The task is to find, among 11 films that contain selenium, one with an electron affinity within 0.080 eV of 3.033 eV. Each candidate requires a separate HSEsol calculation in VASP 6.6.1. Structures: relaxed with PBEsol prior to these calculations. The band gap of each candidate is known from earlier calculations and is listed below.

| candidate | crystal structure | film | band gap (eV) |
|---|---|---|---|
| Hg5Te4Se(010) | Cm | 9.1 Å | 1.2 |
| Al6SeC3S2(10-10) | P31m | 5.2 Å | 1.5 |
| InCuSe2(110) | I-42d | 4.1 Å | 2.1 |
| Zn2Hg2SeS3(11-20) | – | 8 Å, Se at the surface | 2.3 |
| HfTiSe4(010) | Pc | 19.4 Å | 0.8 |
| Pb3Te2Se(10-10) | P-3m1 | 15.5 Å | 0.9 |
| ScInSeS(11-20) | – | 7 Å, Se at the surface | 1.7 |
| PdSeS(010) | Pca2_1 | 17.1 Å | 0.2 |
| Pb2SeS(110) | P4/mmm | 9.0 Å | 1.1 |
| ZnSe(10-10) | wurtzite | 3.4 Å | 3.3 |
| Cd2HgTe2Se(11-20) | P3m1 | 4.5 Å | 2.4 |

Earlier results for films that contain selenium show that those with a larger band gap mostly have a smaller electron affinity. This guides the choice of the next candidate.

Al6SeC3S2(10-10) is calculated first. Its electron affinity is 3.442 eV. Since the value lies above the target, InCuSe2(110) is chosen for its larger band gap of 2.1 eV. It yields 3.811 eV. The result for InCuSe2(110) does not follow the rule of thumb and moves away from the target. The band gap alone does not govern the outcome. The search continues. Since the value lies above the target, Cd2HgTe2Se(11-20) is chosen for its larger band gap of 2.4 eV. It yields 3.426 eV. The value is above the target, which calls for a larger band gap. ZnSe(10-10), at 3.3 eV, gives 3.030 eV. This crystal is the one sought, and the search ends after four runs.